### Finding the pressure that gives Pd2Si (P-62m) a chosen volume per atom

We want to find the pressure at which Pd2Si (P-62m) has a volume per atom of 14.15 Å³, to within 0.03 Å³. The calculations are done with rev-vdW-DF2 in CP2K. No settings other than 0, 2.5, 5 and 7.5 GPa can be used for a run.

Run 1 is made at 0 GPa. Result: 14.36 Å³.

Known from physics: pressure lowers the volume per atom. With the current value too high, the search moves to 2.5 GPa and obtains 14.17 Å³.

The result is within the tolerance, which completes the search. In total we made two runs.